Selecting from aluminium vacancies by defect formation energy

Calculations with r2SCAN in VASP 6.6.1 are used to find which of 13 aluminium vacancies has a defect formation energy of 4.6 eV to within 0.2 eV, treating one candidate at a time.

Values of the outward shift of the neighbours from earlier calculations are available for all candidates and are collected below.

```
candidate   crystal structure                                               defect  mean outward shift of neighbours (Å)
Y2ScAlN4                  R3m                         Al vacancy, cell of 31 atoms                                  0.14
TiAl                   P4/mmm                         Al vacancy, cell of 31 atoms                                  0.01
Al2Ga6AsP7               P3m1           Al vacancy (next to 4 P), cell of 47 atoms                                 −0.11
Al4In2P5N                  Cm           Al vacancy (site 3 of 4), cell of 23 atoms                                 −0.63
Al3As2P                  Imm2  Al vacancy (next to 2 As and 2 P), cell of 29 atoms                                 −0.01
TiTaAl4                  Amm2           Al vacancy (site 1 of 4), cell of 35 atoms                                 −0.02
Al9CuAg2               P4/mmm           Al vacancy (site 3 of 4), cell of 23 atoms                                 −0.06
Al2CO                   P-6m2   Al vacancy (next to 3 C and 2 O), cell of 31 atoms                                  0.11
ScAlN2                 P4/mmm                         Al vacancy, cell of 31 atoms                                  0.23
Al2InP3                  Pmm2           Al vacancy (site 3 of 3), cell of 23 atoms                                 −0.31
TaAlO4                   C2/m                         Al vacancy, cell of 35 atoms                                  0.15
Al2Pd3                 I4/mmm                         Al vacancy, cell of 24 atoms                                 −0.03
AlInS3                    R3c                         Al vacancy, cell of 29 atoms                                  0.09
```

Earlier results show a trend for aluminium vacancies: those with a larger outward shift of the neighbours mostly have a higher defect formation energy. Candidates are chosen with this in mind.

The first crystal taken up is the Al vacancy in AlInS3, and its defect formation energy is found to be 6.4 eV. The result lies above the target. Moving to a smaller outward shift of the neighbours, the next candidate is the Al vacancy in Al9CuAg2 (−0.06 Å), which gives 0.4 eV. On a linear estimate from the last two results, the target corresponds to an outward shift of the neighbours of about 0.04 Å. The nearest remaining candidate is the Al vacancy in TiAl, with 0.01 Å. It gives 3.0 eV. No remaining candidate has an outward shift of the neighbours in the range indicated by the search, from 0.01 Å to 0.09 Å, and the search is therefore closed. That range follows from the results so far together with the rule applied throughout. Of the crystals computed, the Al vacancy in TiAl came closest, with 3.0 eV.